We searched 12 crystals of four elements for a density of 6.060 g/cm³ within 0.200 g/cm³, calculating one candidate at a time with MACE-MPA-0 in MACE.

Candidates and their mean atomic mass, known beforehand:

| candidate | structure | mean atomic mass (u) |
|---|---|---|
| Zr2NbCN2 | Pm | 52.56 |
| Ba2LaRuO6 | C2/m | 61.06 |
| AlGa4In3P8 | Pm | 56.13 |
| KNa2AgO2 | I4mm | 37.49 |
| LuGaAg2O4 | P1 | 65.55 |
| MgInPO5 | P2_1/c | 31.26 |
| NiIr2Mo2Si4 | P3m1 | 83.04 |
| LuZr2AlO7 | Imma | 45.13 |
| ZrNbCrN3 | I4mm | 46.36 |
| ZrTi2NbSi8 | Pmm2 | 42.05 |
| Y2ScNbO7 | Cm | 38.88 |
| GaInBSb3 | Cm | 93.44 |

Among crystals of four elements, a higher mean atomic mass has mostly gone with a higher density in earlier results. The choice follows this.

We start with Zr2NbCN2, which gives 6.783 g/cm³. Too high. Next is LuZr2AlO7, with the lower mean atomic mass of 45.13 u, giving 6.028 g/cm³. This lies close enough to the target of 6.060 g/cm³, which makes this crystal the answer.